### Setting the mean nearest-neighbour distance of BaCaHfTiO6 (I-4) by pressure

Objective: find the pressure at which the mean nearest-neighbour distance of BaCaHfTiO6 (I-4) reaches 2.070 Å, within 0.002 Å. Method: LDA calculations in VASP. The accessible settings are limited to 0, 2.5, 5, 7.5 and 10 GPa.

At 0 GPa, the first result is 2.088 Å. Value so far: too high. Known behaviour: pressure usually brings the atoms closer together. Next setting: 2.5 GPa, result 2.079 Å. The last two runs, joined by a straight line, give an estimate of about 5.0 GPa. The next run is at 5 GPa, the nearest setting available, and gives 2.070 Å. This satisfies the tolerance, so no further runs are needed. Total: three runs.

All runs described above are listed below in the order in which they were made.

```
pressure (GPa)	mean nearest-neighbour distance (Å)
0	2.088
2.5	2.079
5	2.070
```